## Screening of crystals with the half-Heusler structure that contain antimony for a wanted density

Calculations with MACE-MPA-0 in MACE 0.3.16 are made for one candidate at a time, to find which of 9 crystals with the half-Heusler structure that contain antimony has a density of 8.69 g/cm³ within 0.10 g/cm³.

The mean atomic mass of each candidate is already known and is listed below.

\begin{tabular}{lr}
\hline
candidate & mean atomic mass (u) \\
\hline
YNiSb & 89.8 \\
ZnNiSb & 81.9 \\
ScPdSb & 91.0 \\
MgNiSb & 68.3 \\
MgAgSb & 84.6 \\
MnAuSb & 124.6 \\
TiNiSb & 76.1 \\
MnPtSb & 123.9 \\
InNiSb & 98.4 \\
\hline
\end{tabular}

It is known from earlier results for crystals with the half-Heusler structure that contain antimony that the density is mostly higher when the mean atomic mass is higher. The search is directed accordingly. For MgAgSb, taken first, the density is found to be 5.92 g/cm³. Too low a value is obtained, so the search moves to a higher mean atomic mass. For MnPtSb, with 123.9 u, the result is 10.11 g/cm³. Since the target has been exceeded, InNiSb is chosen for its lower mean atomic mass of 98.4 u, and it gives 7.83 g/cm³. No crystal was found. To reach 8.69 g/cm³, a mean atomic mass between 98.4 u and 123.9 u would be required according to the results and the search rule, and no untried candidate has one. The value for InNiSb, 7.83 g/cm³, came closest.